We sought the strain along [010] under uniaxial stress at which the volume per atom of Si5GePb2 (Cm) reaches 24.23 Å³, within 0.02 Å³, using r2SCAN calculations in VASP. Within this study, runs can be made at -3, -2, -1 and 0 % and at no other setting.

At 0 %, the initial calculation yields 24.63 Å³.

At this stage the result was too high. It is known that stretching a crystal usually gives it more volume, so -2 % was chosen next, giving 24.37 Å³.

The linear estimate from the last two runs is about -3.1 %. Choosing the nearest setting, -3 %, gives 24.23 Å³.

No further settings were tried, as this value falls within the tolerance. The search thus required three runs.